We want the volume per atom of Zn3HgSe2S2 (Amm2) to come to 23.4 Å³, within 0.1 Å³, and ask which biaxial strain in the (010) plane achieves this. The answer comes from WC calculations in SIESTA. The choice is restricted to -1, 0, +1 and +2 %, since these are the only settings at which a run can be made.

The search opens with a run at 0 %, which gives 22.9 Å³. So far the value is too low. Physics gives a clear hint here: stretching a crystal usually gives it more volume. Following that hint, we move to +2 % and obtain 23.4 Å³. That is close enough to the target of 23.4 Å³, so we stop.